**Finding a target Young's modulus among crystals of space group Cmmm that contain oxygen**

Using PET-OMat-S in UPET, we calculate the Young's modulus of candidates from a set of 9 crystals of space group Cmmm that contain oxygen, one at a time, until one lies within 3.0 GPa of 132.6 GPa. We start from the mean nearest-neighbour distance of each candidate, which earlier calculations provide. The table shows the values.

```json
[
  {"candidate": "Ti3TaO8", "mean nearest-neighbour distance (Å)": 1.988},
  {"candidate": "NbTeO", "mean nearest-neighbour distance (Å)": 2.338},
  {"candidate": "MnSiO4", "mean nearest-neighbour distance (Å)": 1.820},
  {"candidate": "MoTe2O9", "mean nearest-neighbour distance (Å)": 1.915},
  {"candidate": "NbCrO4", "mean nearest-neighbour distance (Å)": 2.009},
  {"candidate": "MoS2O9", "mean nearest-neighbour distance (Å)": 1.691},
  {"candidate": "MoSe2O9", "mean nearest-neighbour distance (Å)": 1.832},
  {"candidate": "GeSnO4", "mean nearest-neighbour distance (Å)": 1.953},
  {"candidate": "HfSnO4", "mean nearest-neighbour distance (Å)": 2.092}
]
```

The choice is guided by what earlier results show for crystals of space group Cmmm that contain oxygen: where the mean nearest-neighbour distance is larger, the Young's modulus is mostly lower.

1. We start with Ti3TaO8, which gives 264.2 GPa.
2. The value is above the target, so we go to a larger mean nearest-neighbour distance. HfSnO4, with 2.092 Å, gives 207.5 GPa.
3. To bring the result down, we choose NbTeO, whose mean nearest-neighbour distance of 2.338 Å is larger. Its result is 132.9 GPa.

With this result, the crystal we were after has been found.